**Selecting one of the crystals that contain tin by its band gap**

The question is which of 13 crystals that contain tin has a band gap of 3.0 eV, within 0.1 eV. The band gap was calculated for one candidate at a time, with WC in FLEUR. These values refer to structures relaxed beforehand with HSE06.

The candidates and their known mean atomic masses are as follows.

| candidate | structure | mean atomic mass (u) |
|---|---|---|
| ZrSnO4 | Pmmn | 46 |
| Sn2Bi2O7 | Fd-3m | 70 |
| ZnSnAs2 | I-42d | 83 |
| SnSe2 | Fd-3m | 92 |
| SnS2 | Fd-3m | 61 |
| ZrSiGeSnO8 | I-4m2 | 37 |
| Ba2SnO4 | I4/mmm | 65 |
| SiSn6O8 | F-43m | 58 |
| SnO2 | P4_2/nmc | 50 |
| SnPbO3 | I4/mcm | 75 |
| Sn4Se5S3 | Cm | 80 |
| SnPb5Te6 | C2/m | 160 |
| CdSnPb2Se4 | R3m | 120 |

Earlier results for crystals that contain tin show that those with a higher mean atomic mass mostly have a smaller band gap, and this is used to guide the choice of candidates.

For the first candidate, SnO2, the band gap comes out as 1.1 eV.

That is too low, so the next candidate should have a lower mean atomic mass: ZrSiGeSnO8, at 37 u. It gave 3.0 eV.

This is the crystal in question, and the search ends after two runs.